# Target minimum direct gap of BaSrZr2O6 (Amm2): determination of the shear strain between [010] and [001]

Target: a minimum direct gap of 4.26 eV for BaSrZr2O6 (Amm2), within 0.01 eV, set by shear strain between [010] and [001]. Runs use r2SCAN+rVV10 in VASP 6.6.1. All calculations use structures relaxed earlier with PBEsol. Runs can be performed at 0, +1.5, +3 and +4.5 % and at no other setting.

At 0 %, the first result is 4.10 eV. Since the first run, at an extreme setting, came out too low, only the settings on one side remain. Setting +1.5 % follows and gives 4.12 eV. The last step fell short in the right direction, so +4.5 %, further on, comes next: 4.27 eV. The target 4.26 eV is met within the tolerance, which ends the search after three runs.